Aim of this experiment: find the biaxial strain in the (100) plane that brings the mean nearest-neighbour distance of Tl6SiGeF14 (Cmmm) to 2.1332 Å (tolerance 0.0007 Å). Method: r2SCAN, as implemented in VASP. For this question, only the settings -1.2, 0, +1.2 and +2.4 % are open to us in the runs.

We start at +2.4 % and obtain 2.1483 Å. Known from physics: stretching a crystal usually moves its atoms apart. With the current value too high, the search moves to +1.2 % and obtains 2.1482 Å.

The last change helped but did not go far enough. Going on to 0 % gives 2.1436 Å. Since the last step moved toward the target but fell short, we continue in the same direction to −1.2 %, which yields 2.1334 Å. With this, the target of 2.1332 Å is met within the tolerance, and the search stops.